Target: an ionisation energy of 5.89 eV, within 0.08 eV, among 8 films that contain titanium. Method: PBE in CP2K 2026.2, one candidate per run. The structures used here had been relaxed beforehand with a different method, PBEsol.

For each candidate, the table lists the band gap obtained in earlier calculations.

| candidate | crystal structure | film | band gap (eV) |
|---|---|---|---|
| TiO2(001) | Pnma | 18.0 Å | 2.700 |
| TiPtGe(110) | half-Heusler | 12.5 Å | 0.160 |
| TiAg4S4(100) | I-42m | 5.9 Å | 1.344 |
| TiZnO3(11-20) | R-3 | 7.6 Å | 2.979 |
| TiSiC2(10-10) | P6_3mc | 11.2 Å | 0.542 |
| TiSnSe4(110) | Imma | 10.4 Å | 0.485 |
| CsRbTiF6(11-20) | P3m1 | 6.0 Å | 5.021 |
| SrTiO3(100) | I4/mcm | 11.0 Å | 2.566 |

Earlier results for films that contain titanium show that those with a larger band gap mostly have a higher ionisation energy. This guides the choice of the next candidate.

We start with SrTiO3(100). Its ionisation energy comes out as 6.24 eV. The value is too high. We move to a smaller band gap and take TiAg4S4(100) (1.344 eV), which gives 5.88 eV. The result matches the target of 5.89 eV within the tolerance, and this crystal is the one sought. The search ends after two runs.